# Picking out one of the crystals of space group Pmm2 with a given mean nearest-neighbour distance

Here there are 8 crystals of space group Pmm2, and the goal is the one whose mean nearest-neighbour distance comes to 2.3861 Å, within 0.0200 Å. Each candidate is calculated separately with PW91, using GPAW 26.7.0.

To guide the choice, this is the mean atomic mass of every candidate, already known:

| candidate | mean atomic mass (u) |
|---|---|
| Al2AsP | 40 |
| GaInAsP | 73 |
| AlGaSbP | 62 |
| GaIn3AsP3 | 73 |
| BaPbAsI | 137 |
| AlGa3P4 | 45 |
| TaNbGe2 | 105 |
| BaPbPI | 126 |

For crystals of space group Pmm2, earlier results show that the mean atomic mass and the mean nearest-neighbour distance mostly rise together, with a higher mean atomic mass going along with a larger mean nearest-neighbour distance, and that guides the search.

1. Beginning with BaPbAsI, we get a mean nearest-neighbour distance of 3.0543 Å.
2. The value lies above the target. A crystal with a lower mean atomic mass should help, so AlGa3P4 (45 u) is next, giving 2.3891 Å.

That matches the target of 2.3861 Å, so this is the crystal the search was after.